**Selecting a crystal by mean nearest-neighbour distance from crystals of three elements**

Among 12 crystals of three elements, which one reaches a mean nearest-neighbour distance of 2.662 Å within 0.020 Å? PBEsol calculations in the unnamed code test one candidate at a time.

The mean atomic mass of the candidates, known in advance, is listed below.

| candidate | structure | mean atomic mass (u) |
|---|---|---|
| TiPbN2 | Ima2 | 70.77 |
| Al4RhRu3 | Im-3m | 64.26 |
| VAsBr | Cmmm | 68.59 |
| In2AsP | I-42d | 83.88 |
| PbZrO3 | Imma | 69.28 |
| Hf5MnAs4 | C2/m | 124.71 |
| Ru4Si3C | R3 | 62.57 |
| InFe3C | Pm-3m | 58.87 |
| Nb2GeSn | P-6m2 | 94.29 |
| Zn2HgSe3 | I2_12_12_1 | 94.71 |
| MgZr2O5 | Cmcm | 35.84 |
| WMoO4 | Pc | 57.30 |

Earlier results for crystals of three elements show that those with a higher mean atomic mass mostly have a larger mean nearest-neighbour distance. This guides the choice among the candidates.

The first candidate is PbZrO3, with a mean nearest-neighbour distance of 2.193 Å. This is too low, so the next candidate has a higher mean atomic mass: Hf5MnAs4, at 124.71 u. It gives 2.653 Å. Hf5MnAs4 meets the target with 2.653 Å, after two runs.